Here the share of Ge replaced by Ti serves as the setting to be tuned. The goal is a lattice parameter c of 5.8497 Å for GeO2 (P3_221), within 0.0300 Å, as calculated with PBE in CP2K. Only the settings 0, 33.3, 66.7 and 100 % are accessible in the calculations.

The first run, at 66.7 %, gives 6.0184 Å. The value exceeds the target. A second setting, 33.3 %, is tried to see how the result responds. It gives 5.8539 Å. The result meets the target of 5.8497 Å within the tolerance. No further run is needed, and the search ends after two runs.